**Screening crystals that contain aluminium for a target band gap**

The question is which of 11 crystals that contain aluminium reaches a band gap of 4.543 eV, with a tolerance of 0.100 eV. Candidates are calculated individually with WC in FLEUR. The calculations use geometries relaxed earlier with PBEsol. The candidates and their known mean atomic mass are as follows.

| candidate | mean atomic mass (u) |
|---|---|
| ScAlN2 (P-4m2) | 25.0 |
| AlPt (I4_1/amd) | 111.0 |
| TaAlW (P-6m2) | 130.6 |
| InAlN2 (P-4m2) | 42.5 |
| VAl (WC type) | 39.0 |
| Hf4AlGa3 (Pmmm) | 118.8 |
| Al5GaN6 (P3m1) | 24.1 |
| AlGa2N3 (Imm2) | 34.7 |
| Al3Sb2As (Imm2) | 66.6 |
| Al2O3 (C2/m) | 20.4 |
| AlCoCu (Imma) | 49.8 |

The candidates are crystals that contain aluminium. For such crystals that contain aluminium, earlier results link a higher mean atomic mass with a smaller band gap in most cases. The choice relies on this link.

1. Starting with Al5GaN6, the result is 3.411 eV.
2. Below target. Next is Al2O3, chosen for its lower mean atomic mass (20.4 u), with the result 4.550 eV.

With this result the target of 4.543 eV is met, and the search stops after two runs.